The question here is which of the 12 crystals of space group P3m1 that contain sulfur comes to a mean nearest-neighbour distance of 2.364 Å, to within 0.010 Å. Calculations are done one candidate at a time, with r2SCAN in the unnamed code.

The candidates and their previously known mean atomic mass are listed here.

```
candidate     mean atomic mass (u)
Hg2SeS                         128
Zn2Hg2TeS3                      94
CdZnS2                          60
Cd2Sn2TeS3                      86
Zn2Pb2TeSe2S                   108
Zn2Hg2SeS3                      88
ZnCd3S4                         66
Pb6Te2Se3S                     147
Mg3SeS2                         36
Zn5CdSe2S4                      60
Zn6Te3Se2S                      80
Zn3SeS2                         57
```

Among crystals of space group P3m1 that contain sulfur, a higher mean atomic mass has mostly gone with a larger mean nearest-neighbour distance in earlier results. The search used this as a guide.

1. A first calculation for Hg2SeS returns 2.605 Å.
2. Too high. Moving to a lower mean atomic mass, the search takes Zn2Hg2TeS3, at 94 u, which returns 2.458 Å.
3. On a linear estimate the target corresponds to a mean atomic mass of about 72 u. Among those left, ZnCd3S4 lies closest with 66 u. Its result is 2.463 Å.
4. ZnCd3S4 did not follow the expected tendency and moved away from the target, so mean atomic mass is only a partial guide. Further candidates follow. To bring the value down, a candidate with a lower mean atomic mass is needed. Zn3SeS2, whose mean atomic mass is 57 u, gives 2.356 Å.

The search ends with this crystal, whose result is within the tolerance.